We search 12 crystals that contain gallium for one whose minimum direct gap equals 1.652 eV within 0.300 eV. Each candidate requires a calculation with r2SCAN+D3(BJ), carried out in GPAW 26.7.0. Before the present calculations, all structures were relaxed with PBE. For all candidates, the mean atomic mass is known in advance:

| candidate | structure | mean atomic mass (u) |
|---|---|---|
| LiGaF4 | R-3m | 25 |
| AlGa2InO6 | R3 | 38 |
| Al2GaP2N | I-4m2 | 33 |
| GaIn2As2P | I-4m2 | 80 |
| Ga3AsP2 | Imm2 | 58 |
| Ga3AlN4 | P-43m | 37 |
| LiGaSe2 | R3m | 59 |
| AlGa3P4 | Amm2 | 45 |
| AlGaIn2O6 | P-6m2 | 42 |
| BaNaGaF6 | P312 | 38 |
| GaBiO4 | P3_121 | 57 |
| BaLiGaF6 | P312 | 36 |

The choice is guided by earlier results for crystals that contain gallium, which show that those with a higher mean atomic mass mostly have a smaller minimum direct gap.

The first candidate is GaIn2As2P, and its minimum direct gap comes out as 0.287 eV. Too low. We move to a lower mean atomic mass and take LiGaSe2, whose mean atomic mass is 59 u. The result is 0.261 eV. This departs from the rule of thumb: LiGaSe2 lies further from the target. The mean atomic mass is thus not the only factor, and the search proceeds. Since the value lies below the target, AlGa3P4 follows, with its lower mean atomic mass of 45 u. It yields 1.990 eV. The value is above the target, which points to a higher mean atomic mass. Accordingly, GaBiO4 (mean atomic mass 57 u) is calculated and gives 1.460 eV. Since this is within the tolerance, this crystal is the one that was looked for.